Setting the band gap of AlGaIn4Te3Se3 (single layer) by biaxial strain in its plane

The goal is the biaxial strain in its plane at which AlGaIn4Te3Se3 (single layer) has a band gap of 2.096 eV, to within 0.030 eV. Each run uses rSCAN in GPAW 26.7.0. r2SCAN was used for the relaxation that preceded these calculations. Runs are possible only at -1.5, -0.75, 0, +0.75 and +1.5 %.

Start at +1.5 %. This gives 1.597 eV. The value from the first run is too low. That run used an extreme setting, so every remaining setting lies on one side. We try 0 % next and get 1.887 eV. By a linear estimate, the target lies at about −1.08 %. The closest available setting is −0.75 %, and it gives 2.036 eV. The value is still short of the target, though moving the right way. The next run, at −1.5 %, gives 2.189 eV. The search ends without a match. The target, 2.096 eV, lies between the results for −1.5 % and −0.75 %, and both miss the tolerance. Closest: −0.75 %, giving 2.036 eV. Linear interpolation puts the target near −1.04 %.

The table lists all runs in the order they were made.

| strain (%) | band gap (eV) |
|---|---|
| 1.5 | 1.597 |
| 0 | 1.887 |
| −0.75 | 2.036 |
| −1.5 | 2.189 |